For Na2S (antifluorite), the biaxial strain in the (001) plane giving a band gap of 5.52 eV within 0.01 eV is located with GLLB-SC calculations in GPAW. Structures relaxed beforehand with PBE were used. The settings available for runs are limited to -0.5, 0, +0.5 and +1 %.

Starting at 0 %, the result is 5.60 eV. The value is too high. To find which way to go, a run at +0.5 % is made, giving 5.56 eV. From a straight line through the last two results, the target is expected at about +1.00 %. The run at +1 %, the nearest possible, gives 5.52 eV. This is within the tolerance, and the search ends.